The question is which biaxial strain in its plane gives GaS (single layer) a film height of 4.575 Å, allowing 0.008 Å. It is settled by PET-OMat-S calculations in UPET. Calculations are available only at the following settings: 0, +1.2, +2.4 and +4.8 %.

The search begins at 0 %, with a result of 4.632 Å. Too high a value at the very first setting, which lies at one end of the range, leaves settings on one side only. Of these, +2.4 % is tried next and gives 4.559 Å.

Since the results at 0 % and +2.4 % lie on either side of the target, +1.2 % is tried next, giving 4.597 Å. Settings +1.2 % and +2.4 % sit next to each other, and their results enclose 4.575 Å without either falling within the tolerance. Closest is +2.4 %, giving 4.559 Å. A linear estimate puts the target at about +1.9 %.